## Strain along [0001] under uniaxial stress required for a target density of Zn3AlGaO6 (R3m)

At which strain along [0001] under uniaxial stress does the density of Zn3AlGaO6 (R3m) reach 5.149 g/cm³, within 0.007 g/cm³? Calculations with SevenNet-0 in SevenNet 0.13.0 answer this. The choice of setting is restricted to -3, -1.5, 0, +1.5 and +3 %.

Starting at +1.5 % gives 5.186 g/cm³. The value so far is too high. Since stretching a crystal usually lowers its density, the next setting is +3 %, which gives 5.149 g/cm³. The result is within the tolerance, so the search stops here, after two runs.